# Searching among crystals that contain oxygen for a given minimum direct gap

The task is to find, among 12 crystals that contain oxygen, a crystal whose minimum direct gap is 8.0 eV to within 0.2 eV. Each candidate is calculated in turn with HSE06+D3(BJ), using VASP. Before these calculations, all structures were relaxed with a different method, PBEsol. To guide the choice, the table below lists the mean atomic mass of each candidate, which is already known.

| candidate | mean atomic mass (u) |
|---|---|
| SiO2 (P3_221) | 20 |
| LaCO (C2/m) | 56 |
| Ga2O3 (R-3c) | 37 |
| SnO2 (rutile) | 50 |
| LiCuO (I4/mmm) | 29 |
| Si2As3PO14 (P1) | 27 |
| Cu7AgO4 (R-3m) | 51 |
| ZnHgO2 (P3m1) | 74 |
| Cu2O (Pn-3m) | 48 |
| AlBiO3 (R3c) | 57 |
| KBe2BO3F2 (R-3c) | 17 |
| MgZnCd2O4 (Amm2) | 47 |

The choice of candidates is guided by earlier results for crystals that contain oxygen, in which a higher mean atomic mass mostly comes with a smaller minimum direct gap. Our first choice is Ga2O3. Its minimum direct gap is 4.8 eV. Too low. A crystal with a lower mean atomic mass should bring us closer, so we try KBe2BO3F2 with 17 u, which gives 8.1 eV. With this result the search is over, because this crystal is the one being sought.